Which of 13 crystals that contain scandium has a density of 4.409 g/cm³, within 0.070 g/cm³? To find out, we calculate the density of one candidate after another with rigid-ion Morse in LAMMPS 22 Jul 2025. To guide the choice, the table below gives the known mean atomic mass of every candidate.

```
candidate   structure  mean atomic mass (u)
Sc2TiO5        Cmc2_1                    27
Ba3Sc2O6       I4/mmm                    54
Sc2SnO5          Cmcm                    36
LiScO2       P6_3/mmc                    21
Sc4Ti3O12         R-3                    27
SrSc2TiO6          R3                    32
Sc2O3             R3m                    28
SrSc2TiO6         R32                    32
GdScO3           Pnma                    50
ScZn2Al3O8       R-3m                    27
Sc2ZnO4        spinel                    31
Sc2ZnO4           R3m                    31
Sc2ZnSnO6       P-6m2                    37
```

For crystals that contain scandium, previous results indicate that the density is mostly higher where the mean atomic mass is higher. This trend is used to choose candidates. We start with Sc4Ti3O12, which gives 4.112 g/cm³. That is below the target, so we choose Sc2ZnO4 (spinel), whose mean atomic mass of 31 u is higher. It gives 4.392 g/cm³. This crystal is the one sought, and the search ends with two runs in total.